The aim is the pressure at which Ag2Ge2O3 (R-3m) has a lattice parameter c of 10.97 Å (tolerance 0.01 Å). Runs were done with PET-OMAD-S in UPET 0.3.1. The setting can only take the values 0, 1.5, 3, 4.5 and 6 GPa.

I began at 0 GPa and got 11.15 Å.

The last value is too high, and pressure usually shortens the lattice parameters. The next setting is therefore 3 GPa, with a result of 11.04 Å.

Fitting a line through the last two results puts the target near 4.9 GPa. I ran the nearest setting, 4.5 GPa: 11.00 Å.

The last two runs, joined by a straight line, reach the target at roughly 5.6 GPa. At 6 GPa, the nearest possible setting, the result is 10.97 Å.

That is within the tolerance of the target, so the search stops here after four runs.